Which of 9 crystals of space group P-3m1 has a density of 6.21 g/cm³, within 0.30 g/cm³? The density is computed one candidate at a time with rev-vdW-DF2 in CP2K 2026.2. For all candidates the mean atomic mass is known already:

```json
[
  {"candidate": "TiSeS", "mean atomic mass (u)": 53},
  {"candidate": "HfWN2", "mean atomic mass (u)": 98},
  {"candidate": "Ta2VC3", "mean atomic mass (u)": 75},
  {"candidate": "CaMg2Sb2", "mean atomic mass (u)": 66},
  {"candidate": "Ga2Ge2Se5", "mean atomic mass (u)": 76},
  {"candidate": "BaMg2Sb2", "mean atomic mass (u)": 86},
  {"candidate": "MoSn3Se8", "mean atomic mass (u)": 90},
  {"candidate": "Ti2PtSe2S4", "mean atomic mass (u)": 64},
  {"candidate": "SrMg2Sb2", "mean atomic mass (u)": 76}
]
```

Earlier results for crystals of space group P-3m1 show that a higher mean atomic mass mostly goes with a higher density, which guides the choice here.

First candidate BaMg2Sb2, result 4.29 g/cm³.

Too low. A higher mean atomic mass should help, so the next candidate is HfWN2, with a mean atomic mass of 98 u. It gives 15.01 g/cm³.

A straight line through the last two results puts the target at a mean atomic mass of about 88 u. Closest among those left is MoSn3Se8 (90 u), which gives 5.88 g/cm³.

Short answer: no hit. If the results so far and the search rule hold, the wanted crystal should have its mean atomic mass between 90 u and 98 u, and the untried candidates all lie outside that range. Closest result: MoSn3Se8 with 5.88 g/cm³.